Finding the strain along [110] under uniaxial stress that gives LiZnAs (half-Heusler) a wanted density

Using SevenNet-l3i5 in SevenNet, the density of LiZnAs (half-Heusler) is calculated at several values of the strain along [110] under uniaxial stress until it comes to 4.595 g/cm³, within 0.005 g/cm³. Only the following settings can be run: -2, -1, 0, +1 and +2 %.

The first run, at 0 %, gives 4.576 g/cm³. So far the result is too low. From physics we know that stretching a crystal usually lowers its density. Following that, the next run is at -1 %, which gives 4.598 g/cm³. With this, the target 4.595 g/cm³ is met within the tolerance. The search is complete.